**Finding the biaxial strain in the (0001) plane that gives ZnCdO2 (R3m) the maximum zone-centre phonon frequency without LO shift we want**

This example shows how to search for the biaxial strain in the (0001) plane that brings the maximum zone-centre phonon frequency without LO shift of ZnCdO2 (R3m) to 503 cm⁻¹, within 1 cm⁻¹. Each run is a PBE calculation in VASP. You cannot pick any setting you like, though. A run can be carried out at -1, 0, +1 and +2 % only.

Starting at 0 %, we obtain 513 cm⁻¹. Too high, then. One run alone does not show the direction, so we also run at +1 %, which gives 506 cm⁻¹. We are getting closer, but not yet there. Going further, to +2 %, gives 499 cm⁻¹. So no available setting is close enough. The target of 503 cm⁻¹ lies between the results of the neighbouring settings +1 % and +2 %, both outside the tolerance. We report +1 % as the closest, with 506 cm⁻¹, and note that a straight line between the two results reaches the target at about +1.4 %.

For reference, here are all of the runs from this example, in the order we made them.

```
strain (%),"max. phonon at Γ, no LO shift (cm⁻¹)"
0,513
1,506
2,499
```